The question addressed was at which biaxial strain in its plane the minimum direct gap of W3Se2S4 (single layer) attains 1.76 eV, within 0.02 eV. It was answered by PBEsol calculations performed with PySCF. Prior to these calculations, the structures were relaxed with r2SCAN. For this search, computations are limited to the settings -1.2, 0, +1.2 and +2.4 %.

Initially, -1.2 % was used, and 1.93 eV was obtained.

A value above the target was obtained in the first run, which used a setting at one end of the range. The search is therefore continued on the one remaining side, with 0 %. The result is 1.76 eV. The tolerance is met, and the search is concluded with two runs in total.